For InAlN2 (P3m1), I searched for the strain along [0001] under uniaxial stress that brings the minimum direct gap to 0.87 eV ± 0.01 eV. All runs used PBEsol in Quantum ESPRESSO. Calculations can be carried out at -1.5, -0.75, 0, +0.75 and +1.5 % and at no other setting.

I started at -1.5 % and obtained 1.04 eV.

I started at the end of the available range and got a value that was too high. That leaves only the settings on one side, and I continued with -0.75 %, which gave 0.98 eV.

From a straight line through the last two runs I expected the target near +0.62 %. The run at +0.75 %, the nearest setting, gave 0.87 eV.

The result lies within the tolerance of the target, so no further runs are needed.